Screening crystals that contain nitrogen by effective hole mass

Question: which of the 8 crystals that contain nitrogen reaches an effective hole mass of 0.8 mₑ, within 0.1 mₑ? It is answered by calculating one candidate at a time with AM05 in SIESTA.

Given data: the band gap of every candidate, taken from earlier calculations.

| candidate | structure | band gap (eV) |
|---|---|---|
| AlBN2 | P3m1 | 4.056 |
| Ti2SN2 | Cmc2_1 | 1.312 |
| Li2GeN2 | I4/mmm | 1.243 |
| ScAl2In3N6 | P31m | 1.394 |
| Al6GaAs6N | Cm | 0.610 |
| GaBN2 | P-4m2 | 3.062 |
| YAlN2 | R-3m | 0.550 |
| Mg4SbNCl2 | I-4m2 | 0.492 |

For crystals that contain nitrogen, earlier results suggest that a larger band gap mostly comes with a larger effective hole mass. The candidates are picked with this in mind.

First comes Al6GaAs6N. Its effective hole mass is 0.2 mₑ. The result lies below the target, so GaBN2, whose band gap is larger at 3.062 eV, is tried. It gives 0.6 mₑ. Below the target: a larger band gap is needed, and AlBN2, at 4.056 eV, gives 0.8 mₑ. This is the crystal that was looked for, so the search ends here.